Worked exercise: searching crystals that contain gallium for a given shear modulus

The task is to find, among 14 crystals that contain gallium, one whose shear modulus is 38.3 GPa to within 4.0 GPa. Each candidate is calculated in turn with PET-OMAD-S+D3(BJ) in UPET 0.3.1. The table below lists the formation energy for each candidate, taken from earlier calculations.

| candidate | formation energy (eV/atom) |
|---|---|
| Y2Sc3GaN6 (C2/m) | -1.7524 |
| Sc2AlGa2N5 (R3m) | -1.2689 |
| LiGaSe2 (P-3m1) | -0.7973 |
| Ga5As2P3 (Imm2) | -0.3300 |
| ScAl4GaIn2N8 (Cm) | -1.0220 |
| Al5Ga2In3As10 (Pm) | -0.2572 |
| Sc2AlGaInN5 (Cm) | -1.1591 |
| Zn3AlGaN4 (Cc) | -0.3625 |
| AlGaIn4N6 (P3m1) | -0.3386 |
| AlGaInAs3 (Cm) | -0.2428 |
| Al2Ga2Te2SeS (P3m1) | -0.3777 |
| YGaN2 (Pmc2_1) | -1.1078 |
| Al3GaIn2Sb2As4 (C2) | -0.1539 |
| AlGa2As2P (I-4m2) | -0.3260 |

For crystals that contain gallium, earlier results suggest that the shear modulus tends to be lower when the formation energy is higher. We let this guide the search.

A calculation for AlGaInAs3 comes first and yields 30.7 GPa.

Too low. We therefore choose Ga5As2P3, whose formation energy is lower (-0.3300 eV/atom), and find 42.6 GPa.

This is too high, so we turn to a crystal with a higher formation energy: Al5Ga2In3As10, with -0.2572 eV/atom. It gives 31.3 GPa.

Since the value is too low, we look for a lower formation energy. AlGa2As2P, at -0.3260 eV/atom, gives 38.1 GPa.

Since this crystal meets the target, the search is finished after four runs.